# PbTe (rock salt): the shear strain ε_xy needed for a wanted band gap

I search for the shear strain ε_xy that brings the band gap of PbTe (rock salt) to 0.48 eV ± 0.01 eV, calculating with LDA in the unnamed plane-wave code. The settings I can compute are limited to 0, +0.29, +0.57, +0.86, +1.14, +1.43, +1.71 and +2 %.

The first run, at 0 %, gives 0.57 eV.

My first run used the setting at one end of the range, and its result came out too high. That leaves only settings on one side, so I ran +0.29 % next, which gives 0.54 eV.

A straight line through the last two runs reaches the target at about +0.87 %. The nearest available setting is +0.86 %, which gives 0.48 eV.

That is within the tolerance, so the search ends here.